## Which biaxial strain in the (100) plane gives PdPt3Si3Ge (Pm) the wanted volume per atom

The volume per atom of PdPt3Si3Ge (Pm) depends on the biaxial strain in the (100) plane. Which biaxial strain in the (100) plane gives 15.450 Å³, within 0.010 Å³? PBE calculations in VASP 6.6.1 are used to find out. Runs are available only at -1.5, -1, -0.5 and 0 %.

The search starts at 0 %. The result is 15.673 Å³. The value so far is too high. Since stretching a crystal usually gives it more volume, the next setting is -1 %. It gives 15.523 Å³. A straight line through the two latest runs meets the target at about -1.49 %. At -1.5 %, the nearest setting, the run gives 15.449 Å³. This meets the target of 15.450 Å³. No further runs.